The aim here is to find the biaxial strain in the (100) plane at which Ti2Mo2CN (Imm2) attains a density of 7.14 g/cm³, to within 0.03 g/cm³. The density is computed with optB88-vdW in CP2K. No settings other than -4.5, -3, -1.5 and 0 % were considered in the runs.

At -3 %, the initial run returns 7.04 g/cm³. The current value is too low, and the physics offers a clear guide here: stretching a crystal usually lowers its density. Following this, the search turns to -4.5 %, where the value is 7.20 g/cm³. Between the adjacent settings -4.5 % and -3 %, the results enclose the target of 7.14 g/cm³, but each lies outside the tolerance, so no setting qualifies. The closest result, 7.20 g/cm³, comes from -4.5 %. A linear estimate puts the crossing at about -3.9 %.